For NaMgAs (P4/nmm), the biaxial strain in the (001) plane giving a band gap of 1.79 eV, within 0.01 eV, was sought. The runs used HSE06@PBE in GPAW 26.7.0. Structural relaxation had been done beforehand with PBEsol. Runs were available for -2, -1, 0, +1 and +2 %, and only for these.

The run at 0 % came first and yielded 1.74 eV. The first value fell short of the target, and a second run at -2 % was needed to find the direction. It gave 1.80 eV. The result lay within the tolerance of the target, so no further runs were made.